Steering the volume per atom of FeNi3 (Cu3Au type) with the biaxial strain in the (111) plane

At what biaxial strain in the (111) plane does the volume per atom of FeNi3 (Cu3Au type) reach 11.318 Å³, within 0.030 Å³? Calculations with rMS-RPBEl in VASP answer the question. Runs were possible at a fixed set of values, namely 0, +1.5, +3 and +4.5 %.

We start at 0 %. The result is 10.842 Å³.
A known effect guides the next step: stretching a crystal usually gives it more volume. The value so far is too low. So the search moves to +3 %. That run gives 11.308 Å³.
At +3 %, the result is 11.308 Å³. That meets the target of 11.318 Å³. The search took two runs.